### Ga2Pt (antifluorite): finding the share of Ga replaced by Al that gives a target volume per atom

The question addressed by these PBEsol calculations in the unnamed plane-wave code is at which share of Ga replaced by Al the volume per atom of Ga2Pt (antifluorite) equals 17.224 Å³, within a tolerance of 0.010 Å³. Runs can be performed at 0, 12.5, 50, 75 and 100 %, and at no settings in between.

At 0 %, the first calculation gives a value of 17.271 Å³.

The opening run sat at one end of the available settings, and the value it produced was too high. The remaining candidates all lie on one side, so 12.5 % comes next. Its result is 17.227 Å³.

The result lies within the tolerance, and the search is complete after two runs.